**Screening crystals of space group R3m by minimum optical phonon frequency**

Which of 12 crystals of space group R3m has a minimum optical phonon frequency of 68.43 cm⁻¹, within 2.00 cm⁻¹? You calculate the minimum optical phonon frequency for one candidate at a time with PET-OMat-S in UPET.

The following table shows, for each candidate, the bulk modulus that earlier calculations report.

<table>
<tr><th>candidate</th><th>bulk modulus (GPa)</th></tr>
<tr><td>CrWMoC2</td><td>274.81</td></tr>
<tr><td>Y2Ni2SiTe</td><td>85.38</td></tr>
<tr><td>MgHg3SeS3</td><td>47.73</td></tr>
<tr><td>Mg2Zn5CdS8</td><td>61.52</td></tr>
<tr><td>Al4Sb3As</td><td>52.04</td></tr>
<tr><td>CoSnSb2</td><td>48.40</td></tr>
<tr><td>Ta2Si3C5</td><td>195.92</td></tr>
<tr><td>Al2Ga3As4P</td><td>65.28</td></tr>
<tr><td>Al2CuAg</td><td>101.45</td></tr>
<tr><td>Zn4CdS5</td><td>64.88</td></tr>
<tr><td>Co3NiRu</td><td>198.04</td></tr>
<tr><td>MgCd4SeS4</td><td>51.36</td></tr>
</table>

Past results for crystals of space group R3m guide the search. In these crystals a higher bulk modulus mostly means a higher minimum optical phonon frequency.

1. The first candidate is CoSnSb2, and its minimum optical phonon frequency comes out as 29.82 cm⁻¹.
2. Too low, so you choose Ta2Si3C5, whose bulk modulus is higher at 195.92 GPa. The calculation gives 68.80 cm⁻¹.

The value is close enough to 68.43 cm⁻¹, so this crystal is the answer.